Which of the crystals of 5 elements had the mean nearest-neighbour distance we wanted

The question was which of 15 crystals of 5 elements had a mean nearest-neighbour distance of 1.937 Å, within 0.030 Å. We calculated the mean nearest-neighbour distance one candidate at a time, with PBE in the unnamed code. The mean atomic mass of every candidate was already known and was listed as follows.

```
candidate,mean atomic mass (u)
AlIn6BP6N2 (Imm2),58.79
Li2PdPt2SN8 (C2/m),46.76
ZrHfTiGeO8 (I-4),43.18
AlGaIn2SeS5 (P1),56.56
Li2Pd2PtSN8 (C2/m),40.42
AlGa2InSbAs3 (Cm),78.47
Al3In3Bi3As2P (Cm),102.76
ScAl2Ga2InN6 (Cm),36.44
BaLiLuTeO6 (F-43m),54.28
CdHgSn2PbS5 (I4mm),91.79
InFeCo4NiSb (R-3m),73.36
YSc2Al2GaN6 (C2),32.21
Y2AlGa2InN6 (P1),45.26
Zr2Ni2IrRuSi4 (C222),70.55
Al4Ga4Si3GeO20 (P1),26.99
```

For crystals of 5 elements, earlier results suggested that when the mean atomic mass was higher, the mean nearest-neighbour distance was mostly larger too. That steered the choice. The search began with ZrHfTiGeO8, at 1.881 Å. It was too low, so we went for a crystal with a higher mean atomic mass. That was Li2PdPt2SN8, at 46.76 u, and it came out at 1.908 Å. So this crystal was the one, and the search ended.